**Finding the biaxial strain in the (001) plane that gives MgCdSn2P4 (I-4) a chosen minimum direct gap**

Let me now determine at which biaxial strain in the (001) plane the minimum direct gap of MgCdSn2P4 (I-4) equals 1.37 eV to within 0.01 eV. I calculate it with HSE06@PBE, running GPAW. The crystal structures had been relaxed beforehand with a different method, PBEsol. For this question I work with the settings 0, +1, +2 and +3 % only, because those are the ones at which a run can be done.

At 0 % I obtain 1.63 eV. My first run used a setting at one end of the range, and the value came out too high. That leaves settings on one side only, so I try +2 % next, which gives 1.46 eV. Drawing a straight line through the last two results, I expect the target near +3.1 %. I take the closest available setting, +3 %, and get 1.38 eV. That meets the target 1.37 eV within the tolerance, and I stop.